### Adjustment of the minimum direct gap of ScBO3 (R-3c) by biaxial strain in the (0001) plane

The aim is to determine the biaxial strain in the (0001) plane for which ScBO3 (R-3c) attains a minimum direct gap of 3.922 eV, within a tolerance of 0.010 eV. The calculations are carried out in GPAW 26.7.0 with PBE. Calculations are available only at the following settings: 0, +1.2, +2.4 and +3.6 %.

The initial setting is 0 %, and the corresponding result is 4.181 eV. At the extreme setting used first, the value was too high. This leaves only the settings on one side to be tried. The run at +2.4 % gives 4.020 eV. Linear estimation from the two latest results suggests a setting of about +3.9 %. The nearest one available, +3.6 %, returns 3.928 eV. This is close enough to the target of 3.922 eV to satisfy the tolerance. The search therefore ends, having required three runs.